**Which of the zirconium vacancies has the wanted defect formation energy?**

Which of these 11 zirconium vacancies has a defect formation energy of 5.322 eV, within 0.500 eV? To answer that, the candidates were calculated one at a time with PBEsol in Quantum ESPRESSO. Previous calculations provide the outward shift of the neighbours of all candidates, as follows:

```json
[
  {"candidate": "ZrHfTe2Se2", "crystal structure": "P2/m", "defect": "Zr vacancy, cell of 23 atoms", "mean outward shift of neighbours (Å)": 0.0},
  {"candidate": "ZrMo2", "crystal structure": "cubic Laves", "defect": "Zr vacancy, cell of 23 atoms", "mean outward shift of neighbours (Å)": 0.0},
  {"candidate": "Zr3N4", "crystal structure": "I-43d", "defect": "Zr vacancy, cell of 27 atoms", "mean outward shift of neighbours (Å)": 0.4},
  {"candidate": "Ba2ZrTiO6", "crystal structure": "Fm-3m", "defect": "Zr vacancy, cell of 39 atoms", "mean outward shift of neighbours (Å)": 0.1},
  {"candidate": "ZrO2", "crystal structure": "P2_1/c", "defect": "Zr vacancy, cell of 23 atoms", "mean outward shift of neighbours (Å)": 0.2},
  {"candidate": "Zr2AlC", "crystal structure": "P6_3/mmc", "defect": "Zr vacancy, cell of 31 atoms", "mean outward shift of neighbours (Å)": 0.1},
  {"candidate": "BaZr2PbO6", "crystal structure": "I4mm", "defect": "Zr vacancy, cell of 29 atoms", "mean outward shift of neighbours (Å)": 0.1},
  {"candidate": "Zr", "crystal structure": "hcp", "defect": "Zr vacancy, cell of 35 atoms", "mean outward shift of neighbours (Å)": 0.0},
  {"candidate": "Zr3Hf2CN4", "crystal structure": "R3m", "defect": "Zr vacancy (site 1 of 3), cell of 29 atoms", "mean outward shift of neighbours (Å)": 0.1},
  {"candidate": "ZrNbC2", "crystal structure": "R-3m", "defect": "Zr vacancy, cell of 27 atoms", "mean outward shift of neighbours (Å)": 0.1},
  {"candidate": "ZrHfC2", "crystal structure": "R-3m", "defect": "Zr vacancy, cell of 27 atoms", "mean outward shift of neighbours (Å)": 0.1}
]
```

Earlier results for zirconium vacancies show that those with a larger outward shift of the neighbours mostly have a higher defect formation energy. That gives a sensible way to choose which candidate to try. For the first run I took the Zr vacancy in BaZr2PbO6, and the result is 16.822 eV. That is too high, so the next candidate should have a smaller outward shift of the neighbours: the Zr vacancy in ZrHfTe2Se2, with an outward shift of the neighbours of 0.0 Å. It gives 5.213 eV. This crystal is the answer, since its result is within the tolerance of the target.